Using SIESTA with PBE, we vary the pressure for NbGa3 (I4/mmm) until its mean nearest-neighbour distance comes to 2.6526 Å, within 0.0040 Å. Runs are possible only at 0, 5, 10 and 15 GPa, so the answer is limited to these settings.

The first run, at 0 GPa, gives 2.7144 Å. Setting 10 GPa is tried next and gives 2.6553 Å. The choice follows from the last result being too high, since pressure usually brings the atoms closer together. At 10 GPa the result, 2.6553 Å, is close enough to 2.6526 Å. That ends the search after two runs.